For InB2N3 (single layer), the strain along the line at right angles to a shortest lattice vector under uniaxial stress is varied until the mean nearest-neighbour distance reaches 1.5640 Å within 0.0004 Å. Each run is a PET-OMAD-S calculation in UPET. At present, the runs are limited to 0, +0.75, +1.5 and +3 %.

At 0 %, the starting run gives 1.5614 Å. It is known that stretching a crystal usually moves its atoms apart. With the current value too low, the next setting is +1.5 %, and it gives 1.5661 Å. The last two runs, joined by a straight line, point to about +0.83 %. The nearest setting available is +0.75 %, and it gives 1.5639 Å. With the target of 1.5640 Å met within the tolerance, the search ends.